Which of 15 crystals of space group R3m that contain selenium has a mean nearest-neighbour distance of 2.811 Å, within 0.020 Å? The mean nearest-neighbour distance is calculated for one candidate at a time with vdW-DF-cx in SIESTA. For every candidate, the mean atomic mass is already known. It is listed in the table below.

| candidate | mean atomic mass (u) |
|---|---|
| CuGeAsSe | 73 |
| AlCdSbSe | 85 |
| Hg5SeS4 | 121 |
| CdHgSeS | 106 |
| Mg2Hg3Te4Se | 124 |
| BiSbSe3 | 114 |
| SnPbSeS | 109 |
| Ge2BiSbSe5 | 97 |
| AlAuSe2 | 95 |
| GePbSeS | 98 |
| InAuSe2 | 117 |
| AlAgSe2 | 73 |
| MgHgTeSe | 108 |
| GeSnSeS | 76 |
| ZnCdSeS | 72 |

To decide which candidate to try, we use what is known about crystals of space group R3m that contain selenium. Earlier results show that those with a higher mean atomic mass mostly have a larger mean nearest-neighbour distance.

First, GeSnSeS is calculated. The result is a mean nearest-neighbour distance of 2.775 Å. The result is below the target. The next choice is a crystal with a higher mean atomic mass: AlCdSbSe, at 85 u. It gives 2.571 Å. The result for AlCdSbSe moved away from the target, against the rule of thumb. So the mean atomic mass does not decide everything. The search continues. To raise the result, we choose a higher mean atomic mass. The candidate SnPbSeS (109 u) gives 2.961 Å. Linear estimate from the last two results: mean atomic mass about 100 u. The nearest remaining candidate, GePbSeS at 98 u, gives 2.832 Å. This is too high, so the next candidate should have a lower mean atomic mass. We take AlAuSe2, whose mean atomic mass is 95 u. It gives 2.464 Å. This is too low, so the next candidate should have a higher mean atomic mass. We take Ge2BiSbSe5, whose mean atomic mass is 97 u. It gives 2.798 Å. This result is within the tolerance, so this is the crystal being sought.